The target is a volume per atom of 18.445 Å³ for PtSeS (P3m1), with a tolerance of 0.010 Å³. The setting varied is the biaxial strain in the (0001) plane. Each run uses PBE+D3(BJ) in VASP. Calculations could be carried out at 0, +0.8, +1.6 and +2.4 % and at no other settings.

Run one is at 0 %, with a result of 18.355 Å³. The value obtained so far is too low. Since stretching a crystal usually gives it more volume, the search moves to +0.8 %. This run gives 18.441 Å³. This is close enough to the target value of 18.445 Å³. The search therefore ends.